We want to find the strain along [100] under uniaxial stress at which TiS3 (P2_1/m) has a maximum zone-centre phonon frequency without LO shift of 541.65 cm⁻¹, give or take 0.90 cm⁻¹. To find it, we run PBE+D3(BJ) in the unnamed code. The set of possible runs is limited to -2.4, -1.2, 0, +1.2 and +2.4 %.

Starting at -2.4 %, the result is 523.19 cm⁻¹.

So the opening run was at the edge of the range, and it gave too low a value. There is no room to go further out, which means every remaining candidate is on one side. We take 0 % next and get 535.46 cm⁻¹.

If we draw a straight line through the last two runs, it reaches the target at about +1.2 %. The nearest setting we can use is +1.2 %, and that gives 539.05 cm⁻¹.

A linear estimate from the last two points puts the target near +2.1 %. So we go to +2.4 %, the closest available setting, and get 541.40 cm⁻¹.

At +2.4 %, with 541.40 cm⁻¹, we're within the tolerance, and we can stop after four runs.